## The uniaxial strain along z at which MgS (rock salt) reaches a target minimum direct gap

We determine the uniaxial strain along z at which MgS (rock salt) has a minimum direct gap of 4.65 eV. The tolerance is 0.02 eV. Calculations use r2SCAN as implemented in the unnamed code. Calculations are available only at 0, +0.5, +1 and +3 %.

The first run, at +3 %, gives 4.32 eV. The first run used a setting at one end of the range and gave a value that is too low. Only settings on one side remain. The next run therefore uses +1 %, which gives 4.53 eV. We draw a straight line through the last two results. It reaches the target at about -0.14 %. At 0 %, the nearest option, we obtain 4.65 eV. With this result inside the tolerance, the search stops.